# Matching the density of NiF2 (rutile) to a goal through the biaxial strain in the (001) plane

Using PET-OMat-S in UPET 0.3.1, we look for the biaxial strain in the (001) plane that brings the density of NiF2 (rutile) to 4.72 g/cm³, with a tolerance of 0.01 g/cm³. The available settings are limited to -2.4, -1.2, 0, +1.2 and +2.4 %.

The first run, at 0 %, gives 4.65 g/cm³. Our current value is too low, and stretching a crystal usually lowers its density. The search therefore moves to -1.2 %, which gives 4.72 g/cm³. This lies within the tolerance around the target of 4.72 g/cm³, and the search stops after two runs.